Sought is the biaxial strain in the (0001) plane that brings the in-plane stress of GaAlP2 (P3m1) to -4.4 GPa, to within 0.4 GPa, as calculated with PET-OMat-S+D3(BJ) in UPET. Results can be obtained for -2, -1, +1 and +2 %, and for no other settings.

The first run, at -1 %, gives -2.0 GPa.

So far the result is too high, and more stretching needs more tensile stress. This points to -2 % as the next setting. It gives -4.2 GPa. Here the result meets the target of -4.4 GPa within the tolerance, and the search is finished.